Which of these 10 crystals that contain lead has a maximum zone-centre phonon frequency without LO shift of 183 cm⁻¹, within 30 cm⁻¹? We find out by calculating maximum zone-centre phonon frequency without LO shift for one candidate after another with PET-OMat-S in UPET. For each candidate, the mean nearest-neighbour distance is already known from earlier calculations, as shown in the table.

```
candidate     structure  mean nearest-neighbour distance (Å)
Ge2Sn3Pb           P3m1                                 2.77
Si3Pb3N8             R3                                 1.85
Si5Pb3C4           P3m1                                 2.07
Y2Zn4CoPb4         Pmm2                                 2.88
Cd2Pb2TeSeS2       Amm2                                 2.72
Si4GePbN8           I-4                                 1.78
Si3Pb3N8             C2                                 1.83
Cr4AlPbC2         P-6m2                                 2.20
Na2PbPN          P4/mmm                                 2.51
CdAg2Pb           F-43m                                 3.07
```

Here's a helpful pattern: among crystals that contain lead, the mean nearest-neighbour distance and the maximum zone-centre phonon frequency without LO shift tend to move in opposite directions. A larger mean nearest-neighbour distance mostly means a lower maximum zone-centre phonon frequency without LO shift.

1. First up is Cr4AlPbC2: 621 cm⁻¹.
2. Since the result is above the target, we pick Ge2Sn3Pb with its larger mean nearest-neighbour distance of 2.77 Å. That gives 195 cm⁻¹.

So the search stops here: this crystal is the one, found after two runs.